Target: a band gap of 0.56 eV for InSbTe3 (single layer), with a tolerance of 0.01 eV. The setting to vary is the biaxial strain in its plane, and the calculations use MS2 in GPAW 26.7.0. We can only run the calculations at 0, +0.8, +1.6 and +3.2 %.

We start at 0 % and get 0.37 eV. The value from the first run, made at the extreme setting, is too low. With only one direction left, we take +1.6 % next. The result is 0.47 eV.

From the last two runs, a linear estimate points to +3.04 %. Rounding to the nearest available setting, we run at +3.2 % and obtain 0.57 eV. The value lies within the tolerance of the target, so no further runs are needed.